Looking through crystals of four elements for a given formation energy

The task here is to find, among 13 crystals of four elements, a crystal whose formation energy is -2.339 eV/atom within 0.100 eV/atom. Each candidate is calculated in turn with PBEsol in VASP. Earlier calculations provide the volume per atom of every candidate. These values are collected in the following table.

| candidate | structure | volume per atom (Å³) |
|---|---|---|
| Ga2InAs2P | P3m1 | 23.57 |
| Cu2GeSnP4 | I-4 | 19.53 |
| Al2In3As3P2 | Cm | 24.88 |
| La2VCoO6 | P4/mmm | 11.09 |
| Rb2MnAgF6 | Fm-3m | 15.73 |
| MnAgPtPb | F-43m | 17.75 |
| LaAgW2O8 | C2/m | 13.62 |
| SrEuSiGe3 | Imm2 | 22.91 |
| In6Sb2AsP3 | P31m | 28.76 |
| NiPtSiGe | P2_1/m | 14.09 |
| SnPb3Te2Se2 | Pm | 30.53 |
| SrZrRu2O6 | Fm-3m | 11.58 |
| ScAlGa2O6 | R3 | 9.85 |

Earlier results for crystals of four elements show that those with a larger volume per atom mostly have a higher formation energy. We use this to guide the choice among the candidates.

We begin with Cu2GeSnP4, whose formation energy comes out at -0.032 eV/atom. To bring the value down, the next candidate is ScAlGa2O6, with a smaller volume per atom, namely 9.85 Å³. Its result is -2.640 eV/atom. Drawing a straight line through the last two results, we expect the target near a volume per atom of 10.97 Å³. The closest remaining candidate is La2VCoO6 (11.09 Å³), which yields -2.710 eV/atom. With La2VCoO6 the value moves away from the target, which shows that the volume per atom is not the only factor. We carry on with the search. We are below the target, so a crystal with a larger volume per atom comes next. For LaAgW2O8, with 13.62 Å³, the value is -2.306 eV/atom. This crystal therefore meets the target of -2.339 eV/atom within the tolerance, and the search ends after four runs.